This study searches for the strain along [11-20] under uniaxial stress that brings the band gap of ZnS (wurtzite) to 2.13 eV, to within 0.01 eV, using PBEsol calculations in VASP. Runs can be performed at 0, +0.8, +1.6 and +2.4 %, and at no settings in between.

At 0 %, the first calculation gives a value of 2.15 eV. The opening run sat at one end of the available settings, and the value it produced was too high. The remaining candidates all lie on one side, so +1.6 % comes next. Its result is 2.10 eV. From the last two runs, a linear estimate puts the target at about +0.64 %. The closest setting available is +0.8 %, and there the result is 2.13 eV. The value is close enough to the target, and the search ends after three runs.